Finding the biaxial strain in the (001) plane that gives Si7Ge5 (Cm) a chosen strain normal to the plane

Using Tersoff in LAMMPS, we search for the biaxial strain in the (001) plane that gives Si7Ge5 (Cm) a strain normal to the plane of −0.4 %, within 0.1 %. At settings other than -1, -0.5, +0.5 and +1 %, no runs could be done.

The first run, at −1 %, gives 0.8 %. Up to this point the value was too high. It is known that a crystal that is stretched in a plane usually gets thinner across it, so the search moved to −0.5 % and obtained 0.4 %. From a straight line through the last two runs, the target should be reached near +0.50 %. The run at +0.5 %, the nearest available setting, gives −0.4 %. The result lies close enough to −0.4 % to count as a match, and the search stopped here.